# Picking one of the crystals that contain oxygen by its elastic constant C11

This page tracks a search through 15 crystals that contain oxygen for an elastic constant C11 of 224.99 GPa within 9.00 GPa, with each candidate calculated separately in SevenNet at the SevenNet-l3i5 level.

From previous calculations we already know the formation energy of each candidate. These values are listed here.

```
candidate	formation energy (eV/atom)
LuNbGe2O8 (I-4m2)	-2.301
Ba2GePbO6 (P4/mmm)	-1.878
LaTaS2O2 (R-3m)	-1.857
YCd4BiO4 (P4/mmm)	-1.220
AlInO2 (R-3m)	-1.967
BaAlGaO3F2 (P-62c)	-2.898
NaO3 (I4/mcm)	-0.564
HgBiO2 (P6_3/mmc)	-0.633
GeO2 (P3_221)	-1.615
Al2PbB2O7 (R32)	-2.497
ZnCd2CuO4 (P3m1)	-0.905
Gd8SeS3O8 (P-3m1)	-3.130
Mg2GaInO5 (P6_3/mmc)	-2.157
BaSrZr2O6 (Fm-3m)	-3.208
Zn3CdO4 (P-43m)	-1.302
```

To pick candidates, we rely on what earlier results for crystals that contain oxygen show: those with a higher formation energy mostly have a lower elastic constant C11.

The first candidate is LuNbGe2O8, and its elastic constant C11 comes out as 320.72 GPa. That is too high, so a crystal with a higher formation energy is next: YCd4BiO4, whose formation energy is -1.220 eV/atom. It gives 110.52 GPa. A linear estimate based on the last two results points to a formation energy of about -1.809 eV/atom. Among the candidates still open, LaTaS2O2 (-1.857 eV/atom) is nearest, giving 160.98 GPa. Below target. The next choice is AlInO2, with a lower formation energy of -1.967 eV/atom. Its result is 225.13 GPa. That matches the target of 224.99 GPa closely enough, and this crystal is the one the search was after.